**The pressure required for a prescribed entropy at 298 K in TiAl (P4/mmm)**

The aim is to find the pressure at which the entropy at 298 K of TiAl (P4/mmm) equals 21.98 J/(K·mol of atoms) to within 0.10 J/(K·mol of atoms). I use PET-OMAD-S calculations carried out with UPET. I could only run calculations at 0, 2, 4, 6 and 8 GPa, so the answer is restricted to these settings.

The initial run at 0 GPa gives a value of 24.10 J/(K·mol of atoms).

I began at an extreme of the setting range and obtained a value above the target. That left settings on one side only, and I continued with 2 GPa, which yielded 23.51 J/(K·mol of atoms).

The last two runs, joined by a straight line, put the target at roughly 7.2 GPa. At 8 GPa, the nearest available setting, I find 22.03 J/(K·mol of atoms).

This matches the target of 21.98 J/(K·mol of atoms) within the tolerance, so I stopped the search after three runs.